### Worked example: choosing among crystals of space group Cc that contain sulfur by density

Using PET-OMat-S+D3(BJ) calculations in UPET, one crystal at a time, we look among 10 crystals of space group Cc that contain sulfur for a density of 4.73 g/cm³, within 0.06 g/cm³.

Before any calculation, the mean atomic mass of all candidates is known. It is listed below.

```
candidate,mean atomic mass (u)
Hg2SeS,128.05
Al2S3,30.03
GaCuSeS,61.08
Cd4GeS6,64.97
Cd4SnS6,69.16
In2S3,65.16
Cu2GeS3,49.32
Ga2S3,47.13
Cd4SiS6,60.92
GaInS3,56.14
```

To guide the choice, we use what earlier results for crystals of space group Cc that contain sulfur show, namely that a higher mean atomic mass usually comes with a higher density.

For Cu2GeS3, our first candidate, the result is 4.55 g/cm³. That falls short, so we pick a candidate with a higher mean atomic mass, namely GaInS3 (56.14 u), which yields 3.94 g/cm³. Contrary to our rule of thumb, GaInS3 takes us further from the target. Clearly the mean atomic mass does not decide everything, and the search goes on. We are below the target and therefore move to a higher mean atomic mass. For Cd4SnS6, at 69.16 u, we find 4.71 g/cm³. With this result the search ends, since the crystal matches the target of 4.73 g/cm³.